## Searching crystals of space group R3c that contain oxygen for a target band gap

One at a time, 8 crystals of space group R3c that contain oxygen are calculated with vdW-DF-C09 in SIESTA until one shows a band gap of 0.664 eV, within 0.100 eV. The table below summarises the formation energy of the candidates, known from earlier calculations.

| candidate | formation energy (eV/atom) |
|---|---|
| AlBiO3 | -2.3457 |
| ScBiO3 | -2.6399 |
| RuBiO3 | -1.1862 |
| LaBiO3 | -2.4983 |
| LiTaO3 | -2.9412 |
| BiFeO3 | -1.4568 |
| TaAgO3 | -2.2203 |
| LuAlO3 | -3.5606 |

Since earlier results for crystals of space group R3c that contain oxygen show a higher formation energy mostly going with a smaller band gap, the candidates are chosen accordingly.

The search starts with RuBiO3, which gives 0.000 eV.

Next, because the value is too low, comes BiFeO3, whose formation energy of -1.4568 eV/atom is lower. Its result is 0.692 eV.

Since this is within the tolerance of the target value, this crystal is the one that was looked for, found after two runs.